**Crystals that contain indium: selection by Young's modulus**

Calculations with r2SCAN in the unnamed code are made for one candidate at a time to find which of 10 crystals that contain indium has a Young's modulus of 296.3 GPa to within 9.0 GPa.

Earlier calculations give the following values of formation energy for the candidates.

```
candidate,formation energy (eV/atom)
Al3InO6 (R3),-2.88
In2SbP (R-3m),-0.06
In2Ru (Fddd),-0.03
Sc2AlIn3N6 (Cm),-0.89
Ga3InO6 (R3),-1.99
AlGa3In2Sb6 (P3m1),-0.22
AlGa2In3As6 (P31m),-0.41
Y3InN4 (Pm-3m),-1.44
Y3Sc2InN6 (P3m1),-1.66
GaIn5N6 (P31m),-0.18
```

In earlier results for crystals that contain indium, formation energies and Young's moduli mostly moved in opposite directions: a higher formation energy, a lower Young's modulus. This trend guides the selection here. First candidate: Y3InN4. Calculated Young's modulus: 285.3 GPa. This is too low, so a crystal with a lower formation energy is next: Y3Sc2InN6, with -1.66 eV/atom. It gives 295.2 GPa. This is the crystal that was looked for, and the search ends.